Using VASP with r2SCAN, runs at several values of the biaxial strain in the (001) plane are made until the mean nearest-neighbour distance of YNiSb (half-Heusler) is within 0.0020 Å of 2.7186 Å. Runs are available only at the following settings: -1.6, -0.8, 0, +0.8 and +1.6 %.

A first run at 0 % yields 2.7416 Å. At this point the value is too high. We know that stretching a crystal usually moves its atoms apart. Following that, the next choice is -0.8 %, and the result is 2.7305 Å.

Drawing a straight line through the last two results puts the target near -1.66 %. The closest setting on offer is -1.6 %, and it gives 2.7195 Å. That is within the tolerance of the target, so the search ends after three runs in total.